For ZnCdO2 (Cm), which share of Zn replaced by Mn gives a lattice parameter c of 8.278 Å, within 0.004 Å? We answer this with calculations in VASP 6.6.1, using PBE. Calculations can be run only at the following settings: 0, 33.3, 66.7 and 100 %.

A first calculation at 66.7 % yields 8.352 Å. The value is too high. A single run cannot tell us in which direction to move, so we try 0 % next, which gives 8.280 Å. That is close enough to the target to count, and the search ends here.